Which of 11 crystals of three elements has a density of 5.452 g/cm³, within 0.200 g/cm³? We calculate the density with SevenNet-l3i5 in SevenNet 0.13.0, one candidate at a time.

For every candidate the mean atomic mass is already known. The table gives it.

| candidate | mean atomic mass (u) |
|---|---|
| YAlNi (P-62m) | 58.19 |
| Co3Ni2Ag (P-3m1) | 67.01 |
| Ti3GaN4 (P3m1) | 33.67 |
| Ti7CrN8 (P-3m1) | 31.20 |
| HfTiN (P-42_1m) | 80.12 |
| TiNi2W (P4/mmm) | 87.27 |
| HfTaW4 (F-43m) | 182.47 |
| Sn4TeSe3 (Cmmm) | 104.92 |
| Hf3SnO8 (Amm2) | 65.18 |
| Ga5BAs6 (P3m1) | 67.41 |
| ZnBeTe2 (P-4m2) | 82.40 |

Among crystals of three elements, a higher mean atomic mass mostly goes with a higher density, as earlier results show. The search uses this relation to choose its candidates.

1. The search starts with Sn4TeSe3. Its density is 6.023 g/cm³.
2. Since the result exceeds the target, the next candidate has a lower mean atomic mass. We take TiNi2W (87.27 u) and find 10.812 g/cm³.
3. The result for TiNi2W moves away from the target, against the rule of thumb, so the mean atomic mass is not all that counts. We continue the search. Since the result exceeds the target, the next candidate has a lower mean atomic mass. We take Ti7CrN8 (31.20 u) and find 5.401 g/cm³.

Ti7CrN8 reaches 5.452 g/cm³ within the tolerance, at 5.401 g/cm³. This ends the search.